## Identifying a crystal with a specified effective electron mass among crystals of four elements

This section reports on a search among 8 crystals of four elements for one with an effective electron mass of 0.24 mₑ, with a tolerance of 0.01 mₑ. Each candidate is calculated in turn with mBJ in VASP. All calculations start from structures that had previously been relaxed with r2SCAN. The table below records the band gap of the candidates, taken from earlier calculations.

```
candidate     structure  band gap (eV)
ZrSiGeO6             P2          6.482
Zn4AlGaO7      P6_3/mmc          2.723
Cd2Pb3Te2Se3       C2/m          0.816
Sr3HfSn2O9       P4/mmm          3.620
AlGaCdS4            I-4          3.690
AlGaIn2Sb4        P-4m2          0.719
TiGe2SnO6         Fm-3m          2.916
CaGeH2O4          I-42d          6.642
```

Earlier results for crystals of four elements show that those with a larger band gap mostly have a larger effective electron mass, and this guides the choice of candidates.

1. The search started from TiGe2SnO6, for which the calculated effective electron mass is 0.36 mₑ.
2. The last result is too high, so a crystal with a smaller band gap was taken next: Zn4AlGaO7, with a band gap of 2.723 eV. It gave 0.42 mₑ.
3. For Zn4AlGaO7, the rule of thumb did not hold: the result moved away from the target. Evidently more than the band gap is involved, and the search proceeds. Since the value exceeds the target, the next candidate was chosen with a smaller band gap. This is Cd2Pb3Te2Se3, at 0.816 eV, and the result was 0.23 mₑ.

Cd2Pb3Te2Se3, with a result of 0.23 mₑ, fulfils the target, and the search is complete.